Searching crystals that contain bromine for a wanted static permittivity

Among 12 crystals that contain bromine, which one reaches a static permittivity of 5.4, to within 0.5? Candidates are calculated one by one with PBEsol in VASP 6.6.1. Below, the candidates are listed with their band gap, taken from earlier calculations.

| candidate | structure | band gap (eV) |
|---|---|---|
| NaAgBr2 | R-3m | 1.994 |
| Cs2TeBrCl5 | I4mm | 2.373 |
| LiBrO3 | R3m | 3.563 |
| K4BrCl3 | Pm-3m | 4.843 |
| Li6BrClO2 | P4/mmm | 4.510 |
| Mg4AsBrCl4 | Amm2 | 2.318 |
| Mg2BrCl3 | P-6m2 | 2.857 |
| Na2BrCl | R-3m | 4.163 |
| Sr3CaBr2N2 | Pm | 1.872 |
| Ac2BrClO2 | P4mm | 4.109 |
| Tl3IBr2 | P-6m2 | 1.607 |
| KAgBr2 | P-3m1 | 2.112 |

The choice is guided by earlier results for crystals that contain bromine. In these, crystals with a larger band gap mostly have a lower static permittivity.

Cs2TeBrCl5 is calculated first and gives 7.8. The result is above the target. I turn to a crystal with a larger band gap, Mg2BrCl3 (2.857 eV), which gives 7.8. Too high, so I pick LiBrO3, whose band gap is larger at 3.563 eV. Its result is 5.1. That matches the target of 5.4, and the search stops after three runs.